Matching a target longitudinal speed of sound within crystals of space group P-3m1 that contain sulfur

Looking among 8 crystals of space group P-3m1 that contain sulfur for a longitudinal speed of sound of 5.20 km/s within 0.07 km/s. Longitudinal speed of sound is calculated for one candidate at a time, with r2SCAN in the unnamed code.

Mean nearest-neighbour distance for each candidate, from earlier calculations:

```
candidate	mean nearest-neighbour distance (Å)
K3NaS2O8	1.8039
Eu3Te2S	3.1291
Pb3SeS2	3.0081
Sn3SeS2	2.9270
KTiS2	2.6526
Pb3Te2S	3.1393
SnPb2S3	2.9493
Y2S3	2.7247
```

The choice is guided by earlier results for crystals of space group P-3m1 that contain sulfur: where the mean nearest-neighbour distance is larger, the longitudinal speed of sound is mostly lower.

The first candidate, Pb3Te2S, gives 3.24 km/s.

That is too low, so the next candidate has a smaller mean nearest-neighbour distance: KTiS2, with 2.6526 Å. It gives 6.05 km/s.

By a straight line through the last two points, the target lies near 2.7998 Å in mean nearest-neighbour distance. Y2S3 (2.7247 Å) is nearest and gives 4.93 km/s.

The search ended without a match after three runs. From the results so far and the search rule, the wanted crystal should have a mean nearest-neighbour distance between 2.6526 Å and 2.7247 Å, but no untried candidate falls in that range. The closest result was that of Y2S3, at 4.93 km/s.